We want the biaxial strain in its plane at which WMoS4 (single layer) has a minimum direct gap of 1.33 eV, within 0.02 eV. To find it, runs are made with LDA+SOC in GPAW. The crystal structures had been relaxed beforehand with another method, PBEsol. Calculations can be run only at the following settings: -1.5, 0, +1.5 and +3 %.

A first calculation at 0 % yields 1.63 eV. That is too high, and one run does not show which way to go, so a second run is made at +1.5 %. It gives 1.49 eV. A linear estimate from the last two runs puts the target at roughly +3.2 %. We therefore run at +3 %, the closest available setting, and obtain 1.33 eV. That is close enough to the target to count, and the search ends here.